The aim is to identify which of 12 crystals of space group Im-3m has a density of states near the Fermi level of 0.422 states/eV per atom, to within 0.030 states/eV per atom. The density of states near the Fermi level is calculated with PBEsol in the unnamed code, one candidate at a time.

The mean atomic mass of each candidate is already known and is listed in the following table.

```
candidate  mean atomic mass (u)
Ti3Mo5                       78
Mn3AlIr4                    120
V7Cu                         53
Fe4Co3Pt                     74
Ta4Al3Ru                    113
Ta3Mo5                      128
Mn3AlCo4                     53
Fe4Co3Ni                     57
TaW7                        183
Mn3AlPt4                    122
NbW7                        172
Ta3W5                       183
```

The choice of candidates draws on earlier results for crystals of space group Im-3m, which indicate that a higher mean atomic mass mostly goes together with a lower density of states near the Fermi level. The search begins with Fe4Co3Ni, for which the calculation gives 1.073 states/eV per atom. Since the result exceeds the target, the next candidate is chosen with a higher mean atomic mass. This is NbW7, with a mean atomic mass of 172 u, and its calculation yields 0.432 states/eV per atom. The deviation from the target lies within the tolerance. This crystal is accordingly the one sought, found after two runs.